The aim is to find, among 11 crystals of space group P4/mmm, one with a formation energy of -0.968 eV/atom (tolerance 0.090 eV/atom). Candidates are calculated one by one using SevenNet-l3i5 in SevenNet. The candidates and their mean nearest-neighbour distances, as obtained in earlier calculations, are as follows:

\begin{tabular}{lr}
\hline
candidate & mean nearest-neighbour distance (Å) \\
\hline
Fe7Pd6Pt & 2.664 \\
Al2CuRu & 2.586 \\
Ti2CuRu & 2.673 \\
BaCaPb2O6 & 2.324 \\
Ca2ZrSnO6 & 2.215 \\
BaTaNO2 & 2.241 \\
Hf3SnPb2O9 & 2.245 \\
Ba6GaBiO2 & 2.988 \\
BaSrHf2O6 & 2.249 \\
BaCaNb2O6 & 2.205 \\
LaTi2BiO6 & 2.129 \\
\hline
\end{tabular}

Among crystals of space group P4/mmm, a larger mean nearest-neighbour distance has mostly gone with a higher formation energy in earlier results. The search used this as a guide. First candidate: Hf3SnPb2O9, -2.510 eV/atom. Too low. Moving to a larger mean nearest-neighbour distance, the search takes Fe7Pd6Pt, at 2.664 Å, which returns -0.126 eV/atom. Taking the last two results as points on a straight line places the target at a mean nearest-neighbour distance near 2.516 Å. With 2.586 Å, Al2CuRu is the nearest remaining candidate. It gives -0.521 eV/atom. As the result exceeds the target, the next candidate has a smaller mean nearest-neighbour distance. BaCaPb2O6 (2.324 Å) yields -1.573 eV/atom. The search ended without a match. On the results gathered and the rule that guided the search, the wanted crystal should have a mean nearest-neighbour distance between 2.324 Å and 2.586 Å, but none of the untried candidates falls in that range. The closest result was that of Al2CuRu, at -0.521 eV/atom.